**Search over strain along [1-100] under uniaxial stress for a chosen transverse strain of Te (P3_221)**

The target is a transverse strain of 0.36 % for Te (P3_221), with a tolerance of 0.03 %. The setting varied is the strain along [1-100] under uniaxial stress. Each run uses PBEsol+D3(BJ) in SIESTA. Calculations are available only at -1, -0.5, +0.5 and +1 %.

The first run is at -0.5 %. It gives 0.16 %.

A result that is too low calls for a change of setting. The change is chosen because a crystal that is stretched in one direction usually shrinks across it. -1 % is taken next. It yields 0.34 %. This value is close enough to the target. The search is complete.